## Finding the biaxial strain in the (0001) plane that gives K2BaMgP2O8 (P-3m1) the volume per atom we want

Our goal here is a volume per atom of 12.90 Å³ for K2BaMgP2O8 (P-3m1), within 0.01 Å³. We vary the biaxial strain in the (0001) plane and calculate each setting with PBEsol in Quantum ESPRESSO. The runs are limited to -1.5, -1, -0.5 and 0 %, and nothing in between.

At -0.5 %, our first calculation gives 13.00 Å³. Right now we are too high. Here the physics helps: stretching a crystal usually gives it more volume. That points us to -1.5 %, which gives 12.80 Å³. A straight line through the last two runs hits the target at about -1.00 %. The nearest setting we can use is -1 %, and it gives 12.90 Å³. That is within the tolerance, so we stop here after three runs.

Here are all the runs we just went through, in the order we made them.

| strain (%) | volume per atom (Å³) |
|---|---|
| -0.5 | 13.00 |
| -1.5 | 12.80 |
| -1 | 12.90 |